Which of 9 crystals that contain tungsten reaches an effective electron mass of 1.93 mₑ, within 0.07 mₑ? We answer by computing candidates in turn with HSE06 in the unnamed code.

Earlier calculations give the band gap of each candidate, as listed below.

\begin{tabular}{lr}
\hline
candidate & band gap (eV) \\
\hline
MgMnW2O8 (P-1) & 3.346 \\
ZnWN2 (P6\_3/mmc) & 0.913 \\
MgWO4 (P2/c) & 4.954 \\
WSi3O8 (Immm) & 1.355 \\
MgWN2 (P6\_3/mmc) & 1.556 \\
MnWO4 (P2/c) & 3.076 \\
MgWS4 (P2/c) & 0.397 \\
MgMnW2O8 (P2) & 3.245 \\
SrMnWO6 (P312) & 3.855 \\
\hline
\end{tabular}

In earlier results for crystals that contain tungsten, a larger band gap usually accompanies a larger effective electron mass. Candidates are chosen with this in mind. We compute MgWS4 first and obtain 0.32 mₑ. This falls short of the target. The next candidate has a larger band gap. We choose MgMnW2O8 (P2), with 3.245 eV, which yields 1.93 mₑ. This crystal is therefore the one sought, and the search ends.